Which biaxial strain in the (0001) plane gives W4SeS7 (P3m1) a minimum direct gap of 1.44 eV? A deviation of up to 0.02 eV is accepted. The minimum direct gap is calculated with PBE+D3(BJ) in GPAW 26.7.0. The available settings are -1, -0.5, 0, +0.5 and +1 %. No others can be computed.

Start at 0 %. This gives 1.37 eV. The value is too low, and one point gives no direction. A second run at +0.5 % gives 1.29 eV. A linear estimate from the last two points gives about -0.44 %. We run the closest available setting, -0.5 %, and get 1.44 eV. That is within the tolerance, so no further run is needed. Total: three runs.